Among 16 films with (100) faces, one is sought whose minimum direct gap equals 1.4 eV within 0.1 eV. The candidates are calculated one after the other with LDA in GPAW. The table below lists the mean nearest-neighbour distance of each candidate, as obtained in earlier calculations.

| candidate | crystal structure | film | mean nearest-neighbour distance (Å) |
|---|---|---|---|
| GaCu2BSe4(100) | I-4 | 5.3 Å | 2.12 |
| KAuCl4(100) | I4/mcm | 7.1 Å | 2.42 |
| Ga2S3(100) | Imm2 | 5.4 Å | 2.20 |
| BaCuTeF(100) | P4/nmm | 8.6 Å | 2.53 |
| HfGeO4(100) | Cmmm | 6.5 Å | 1.87 |
| ZnGeN2(100) | Pna2_1 | 10.8 Å | 1.84 |
| ZrO2(100) | P4_2/nmc | 3.6 Å | 1.96 |
| Li2Bi2Se3S(100) | Imm2 | 14.0 Å | 2.68 |
| HfTiO4(100) | I-4m2 | 5.8 Å | 1.88 |
| GaTlSe2(100) | I4/mcm | 11.7 Å | 2.61 |
| Si2GeC(100) | Pmn2_1 | 10.1 Å | 1.98 |
| LiAgS(100) | Cmcm | 4.5 Å | 2.33 |
| Al3As2P(100) | I-4m2 | 9.9 Å | 2.38 |
| In3SbAsP(100) | Imm2 | 8.6 Å | 2.58 |
| ZnHg4Te5(100) | Imm2 | 6.7 Å | 2.67 |
| GeO2(100) | rutile | 11.0 Å | 1.85 |

Among films with (100) faces, the minimum direct gap has in earlier results mostly fallen as the mean nearest-neighbour distance rises, and the search is guided accordingly.

1. For ZrO2(100), the first candidate, the calculation gives 3.7 eV.
2. As the value exceeds the target, the next candidate should have a larger mean nearest-neighbour distance. This is Li2Bi2Se3S(100), at 2.68 Å, which gives 0.7 eV.
3. A straight line through the last two results puts the target at a mean nearest-neighbour distance of about 2.51 Å. Of the crystals left, BaCuTeF(100) comes nearest, with 2.53 Å. It gives 1.5 eV.

This crystal therefore satisfies the condition, and the search ends after three runs.